The target is a density of 9.851 g/cm³ for WSi2 (I4/mmm), within 0.010 g/cm³. The setting to vary is strain along [110] under uniaxial stress. Each run uses PBEsol in VASP. The settings at which a calculation may be performed are restricted to -2, -1, 0, +1 and +2 %.

The first result is 9.930 g/cm³. It comes from the run at 0 %. So far the result was too high. It is known that stretching a crystal usually lowers its density. That pointed to +2 % as the next setting. The run gave 9.785 g/cm³.

Draw a straight line through the last two results. It meets the target near +1.1 %. The closest setting is +1 %, which gives 9.857 g/cm³. The target is met within the tolerance. That ends the search after three runs.